This section finds the biaxial strain in the (001) plane that gives AlInP2 (P-4m2) a volume per atom of 23.906 Å³, within 0.030 Å³. All runs used PW91 as implemented in SIESTA 5.4.2. Only -0.8, 0, +0.8 and +1.6 % are available as settings for the runs.

A first calculation at 0 % yields 23.739 Å³. It is known that stretching a crystal usually gives it more volume. The result so far was too low, so the next setting was +0.8 %. This gave 23.919 Å³. This is within the tolerance, and the search ends.